The goal is the isotropic strain at which SiC (zinc blende) has a shortest interatomic distance of 1.863 Å, to within 0.003 Å. Each run uses LDA in the unnamed plane-wave code. The choice of setting is limited to -0.5, 0, +1 and +3 %.

Start at 0 %. This gives 1.875 Å.

The result is too high, and stretching the lattice lengthens the bonds. So -0.5 % is the next setting. It yields 1.865 Å. This is within the tolerance. The search ends.